Task: find the pressure at which the band gap of MgCdSeS (P3m1) reaches 3.498 eV, within 0.010 eV. We answer this with TASK calculations in GPAW 26.7.0. The structures used here come from an earlier relaxation with PBEsol, which is another method. You can run the calculation at 0, 1.5, 3 and 6 GPa, but at no other setting.

First we calculate at 6 GPa. This gives 3.606 eV. The result of the first run, at an end setting, is too high. This leaves settings on one side only. So 1.5 GPa is the next choice. It gives 3.425 eV.

A linear estimate from the last two runs gives about 3.3 GPa. The nearest setting available is 3 GPa. There we get 3.492 eV. This lies within the tolerance. The search took three runs.

For reference, the table below lists the runs in the order in which they were carried out.

<table>
<tr><th>pressure (GPa)</th><th>band gap (eV)</th></tr>
<tr><td>6</td><td>3.606</td></tr>
<tr><td>1.5</td><td>3.425</td></tr>
<tr><td>3</td><td>3.492</td></tr>
</table>